Calculations with r2SCAN (unnamed code) are used to find the shear strain between [010] and [001] that brings the minimum direct gap of GaIn2P3 (Imm2) to 1.035 eV, within 0.010 eV. Calculations are available only at the following settings: 0, +2.25, +4.5 and +6.75 %.

The first run, at +2.25 %, gives 1.260 eV. Too high. To determine the trend, a second run is made at +6.75 %, yielding 1.042 eV. The target of 1.035 eV is thus reached within tolerance after two runs.